**Searching crystals that contain titanium for a wanted formation energy**

Question: which of 9 crystals that contain titanium reaches a formation energy of -1.45 eV/atom, to within 0.10 eV/atom? Candidates are run one after another with r2SCAN in the unnamed plane-wave code.

Here is the volume per atom for each candidate, taken from earlier calculations.

| candidate | volume per atom (Å³) |
|---|---|
| Ti4CN2 (I-4m2) | 11.0 |
| Zr3Ti3SiGe2 (P-62m) | 17.9 |
| MgTi2PbO6 (Pmm2) | 12.9 |
| TiCuPtW (P4mm) | 14.8 |
| TiCo2Sn (Heusler) | 13.9 |
| Zr3Ti4N7 (C2/m) | 10.7 |
| Sr3HfTi2O9 (P4/mmm) | 12.7 |
| Ti6Ta (I4/mmm) | 17.3 |
| Zr2HfTiSe8 (P-4m2) | 23.4 |

For crystals that contain titanium, earlier results point to a rule: a larger volume per atom usually means a higher formation energy. That guides the choice of candidates.

First up is TiCo2Sn. Its formation energy comes out at -0.39 eV/atom. That is too high, so next comes a crystal with a smaller volume per atom: Zr3Ti4N7, at 10.7 Å³. It gives -1.89 eV/atom. The last two results, joined by a straight line, point to a volume per atom near 11.6 Å³. Of the remaining crystals, Ti4CN2 fits best (11.0 Å³). Its result is -1.47 eV/atom. That fits, so the search stops with this crystal.